The task is to find the pressure at which Pb6TeSe2S3 (P4/mmm) has a lattice parameter a of 4.2879 Å, within 0.0030 Å. Calculations with PET-OMAD-S in UPET 0.3.1 provide the answer. You can run the calculation only at 0, 0.5, 1 and 2 GPa.

The search begins at 2 GPa, which gives 4.2497 Å. So far the result is too low. We know that pressure usually shortens the lattice parameters. This tells us which side to search, and the next run uses 1 GPa, which gives 4.2750 Å.

From a linear estimate, the target lies at about 0.49 GPa. You run the nearest setting, 0.5 GPa, which gives 4.2887 Å. This lies within the tolerance, so the search stops.